The target is a mean nearest-neighbour distance of 2.6239 Å for ZrS (P4/nmm), with a tolerance of 0.0004 Å. The setting to be varied is the biaxial strain in the (100) plane. All runs use r2SCAN in VASP. Runs are possible at -1, 0, +1 and +2 %, and at no other setting.

A first calculation at 0 % yields 2.6185 Å. The current value is too low. We recall that stretching a crystal usually moves its atoms apart. This points to +1 % as the next setting, and the calculation gives 2.6208 Å. A straight line through the last two runs reaches the target at about +2.3 %. The nearest available setting is +2 %. It gives 2.6238 Å. This is within the tolerance. No further run is needed.